Tuning the maximum atomic spin moment of MnAl4Au (I422) through the strain along [001] under uniaxial stress

At which strain along [001] under uniaxial stress does the maximum atomic spin moment of MnAl4Au (I422) come to 2.515 μB, within 0.007 μB? This is determined here by calculations with PBE, carried out in CP2K. Only the settings -0.75, 0, +0.75 and +1.5 % were available for the runs.

The first run, at 0 %, gives 2.533 μB.
The first value lies above the target, but with only one point the direction is unclear. A second run at -0.75 % gives 2.558 μB.
A straight line through the last two runs reaches the target at about +0.54 %. The nearest available setting is +0.75 %, which gives 2.496 μB.
Both neighbouring settings, 0 % and +0.75 %, miss the tolerance, although the target of 2.515 μB lies between their results. The search therefore reports 0 % as the closest, with 2.533 μB. Interpolating linearly between the two results gives an estimate of about +0.36 %.